# Screening crystals that contain platinum by bulk modulus

The question is which of the 16 crystals that contain platinum reaches a bulk modulus of 143 GPa within 5 GPa. Each candidate gets its own calculation with LDA in VASP. Earlier calculations provide the formation energy of every candidate. The table shows them.

```
candidate,formation energy (eV/atom)
AuPt (CsCl type),0.1239
InPt2As (Pmn2_1),-0.4049
PtAs2 (C2/c),-0.3351
AuPt (R-3m),0.0273
BaCaPt3O8 (R3m),-1.6439
Au2PdPt (P-6m2),0.0090
Ca2Pt3O8 (R-3m),-1.7484
Ni2PdPtSi2 (P3m1),-0.5375
FeNiPt2 (P4/mmm),-0.1396
YPt2 (cubic Laves),-1.1290
ZrPtGe (half-Heusler),-1.0458
PtMoSi (half-Heusler),0.0471
AuPt7 (Fm-3m),0.0253
TiPtGe (half-Heusler),-0.9072
HfPtGe (half-Heusler),-1.0147
FeNi2Pt (Pmmm),-0.0554
```

The candidates are crystals that contain platinum. In earlier results for such crystals, a higher formation energy mostly went with a higher bulk modulus. This rule guides the search. The search starts with Ni2PdPtSi2, whose bulk modulus is 173 GPa. This is above the target. A candidate with a lower formation energy is needed, and TiPtGe (-0.9072 eV/atom) is chosen. It gives 178 GPa. The rule of thumb fails for TiPtGe, since the result moved away from the target. More than the formation energy plays a role. The search goes on. We need a lower value, so we choose ZrPtGe, with a lower formation energy of -1.0458 eV/atom. Its result is 167 GPa. A straight line through the last two results reaches the target at a formation energy near -1.3482 eV/atom. The closest candidate still left is YPt2 (-1.1290 eV/atom), which gives 197 GPa. The result for YPt2 moved away from the target, against the rule of thumb. So the formation energy is not all that counts. The search goes on. Since the value is too high, a crystal with a lower formation energy comes next. That is Ca2Pt3O8, at -1.7484 eV/atom, and it yields 141 GPa. This crystal meets the target of 143 GPa. The search stops here.